Determination of the biaxial strain in the (111) plane at which GaAl3As4 (P-43m) attains a specified density

The biaxial strain in the (111) plane at which the density of GaAl3As4 (P-43m) reaches 4.12 g/cm³, within 0.01 g/cm³, is sought. It is determined by calculations with r2SCAN in GPAW 26.7.0. Runs are limited to the following settings: -2.25, -1.5, -0.75 and 0 %.

The first run, at 0 %, gives 4.08 g/cm³. So far the value is too low. It is known that stretching a crystal usually lowers its density, and the search is therefore moved to -1.5 %, where 4.17 g/cm³ results. On a straight line through the last two results the target lies near -0.67 %. This is approximated by -0.75 %, which gives 4.12 g/cm³. The result agrees with the target, 4.12 g/cm³, to within the tolerance. The search is therefore stopped.